Question: which of 8 crystals that contain zinc has an effective electron mass of 0.32 mₑ, within 0.01 mₑ? Method: GLLB-SC in GPAW 26.7.0, one candidate per run. The crystal structures had been relaxed with r2SCAN before these calculations. Earlier calculations provide these values of the band gap:

| candidate | structure | band gap (eV) |
|---|---|---|
| Zn3Cd3TeS5 | P3m1 | 0.84 |
| Zn2GeSnN4 | Pc | 1.85 |
| Zn4TeSeS2 | P3m1 | 0.84 |
| MgZnCd4S6 | P3m1 | 2.75 |
| Mg3ZnCd2Se3S3 | Cm | 3.22 |
| MgZn3Se4 | P3m1 | 2.59 |
| ZnAlInO4 | Imma | 4.24 |
| ZnCdTe2 | Cm | 1.51 |

For crystals that contain zinc, the band gap and the effective electron mass mostly rise together. Earlier results show this. The choice of the next candidate follows it. The first run is for Zn4TeSeS2. Its effective electron mass is 0.16 mₑ. The value falls short. Moving to a larger band gap, the next candidate is Mg3ZnCd2Se3S3 (3.22 eV). It gives 0.21 mₑ. The result is below the target. The next candidate should have a larger band gap. ZnAlInO4, at 4.24 eV, gives 0.32 mₑ. This crystal is the one sought. The search ends.